This section determines the biaxial strain in the (0001) plane that brings the mean nearest-neighbour distance of CdS (wurtzite) to 2.5100 Å within 0.0009 Å. The calculations use Stillinger-Weber in LAMMPS. The calculations cover only the settings -1, 0, +1 and +2 %.

The first run, at 0 %, gives 2.5266 Å. The value so far is too high. Since stretching a crystal usually moves its atoms apart, the next run moves to -1 %, which gives 2.5097 Å. With this value inside the tolerance, the search stops. It takes two runs in all.